For ZrGa2 (Cmmm), the aim is a distance to the site's neighbours of 2.9335 Å, within 0.0005 Å, by adjusting the share of Zr replaced by Hf. Each run is calculated with r2SCAN in VASP 6.6.1. No settings other than 0, 8.33, 12.5 and 25 % were accessible to the calculations.

The search starts at 0 %, which gives 2.9483 Å. The value from the first run, made at an extreme setting, exceeds the target. With the search thus confined to one side, 12.5 % follows and gives 2.9350 Å. The direction was right but the step too small, so 25 % is tried next, giving 2.9337 Å. The search thus ends after three runs, the target of 2.9335 Å being met within the tolerance.